Here I determine, with LDA calculations in CP2K, the strain along [001] under uniaxial stress at which Ga3In3As5N (Pm) has a mean nearest-neighbour distance of 2.3134 Å within 0.0007 Å. I could only run the calculations at -1.6, -0.8, 0, +0.8 and +1.6 %.

My first run is at 0 % and yields 2.3176 Å. So far the result is too high, and stretching a crystal usually moves its atoms apart. I therefore tried −1.6 % next and got 2.3099 Å. The last two runs, joined by a straight line, point to about −0.87 %. I take −0.8 % as the nearest setting and obtain 2.3138 Å. This result is within the tolerance, which ends the search after three runs.